Finding the share of Zr replaced by Nb at which ZrN (rock salt) reaches a target lattice parameter a

Question: what share of Zr replaced by Nb gives ZrN (rock salt) a lattice parameter a of 4.54 Å, within 0.01 Å? The runs below use PET-MAD-S 1.6 as implemented in UPET. I can run calculations only at the following settings: 0, 25, 50, 75 and 100 %.

I start at 25 % and obtain 4.56 Å. Too high so far. I probe 50 % to see which way the value moves, and obtain 4.51 Å. Outcome: no suitable setting. 25 % and 50 % are neighbouring settings whose results enclose 4.54 Å, but each misses the tolerance. Best of the two is 25 % (4.56 Å). By linear interpolation the target would be met at about 35 %.